A target density of states near the Fermi level among crystals of space group Imm2

Target: a density of states near the Fermi level of 0.361 states/eV per atom, within 0.020 states/eV per atom, among 9 crystals of space group Imm2. Candidates are computed one by one using PBE+rVV10L in VASP. Relaxation of the structures was done earlier with PBE. Each candidate with its known mean atomic mass:

<table>
<tr><th>candidate</th><th>mean atomic mass (u)</th></tr>
<tr><td>Hf2TiCN2</td><td>74</td></tr>
<tr><td>FeCoPt</td><td>103</td></tr>
<tr><td>MnFePt</td><td>102</td></tr>
<tr><td>FeNiPt</td><td>103</td></tr>
<tr><td>ZrHfTiN3</td><td>60</td></tr>
<tr><td>HfTiCrN3</td><td>53</td></tr>
<tr><td>GeSn</td><td>96</td></tr>
<tr><td>HfTiMoN3</td><td>61</td></tr>
<tr><td>HfTiTaN3</td><td>75</td></tr>
</table>

Earlier results for crystals of space group Imm2 show that those with a higher mean atomic mass mostly have a higher density of states near the Fermi level, which guides the choice.

We start with Hf2TiCN2, which gives 0.323 states/eV per atom.

Since the value is too low, we pick HfTiTaN3 with its higher mean atomic mass (75 u) and obtain 0.372 states/eV per atom.

The result is within tolerance, so this is the crystal sought, and the search ends after two runs.